We look for the biaxial strain in the (001) plane at which TiCr2Ge6 (C222) has a volume per atom of 14.19 Å³, within 0.05 Å³, using PBE in GPAW 26.7.0. Only the settings -4.5, -3, -1.5 and 0 % are available for runs.

At 0 %, the first result is 14.87 Å³. Because stretching a crystal usually gives it more volume, a value that is too high calls for −3 % next. This run gives 14.18 Å³. That is within the tolerance, which ends the search after two runs. An interpolation between the runs puts the exact value of 14.19 Å³ at about −2.96 %.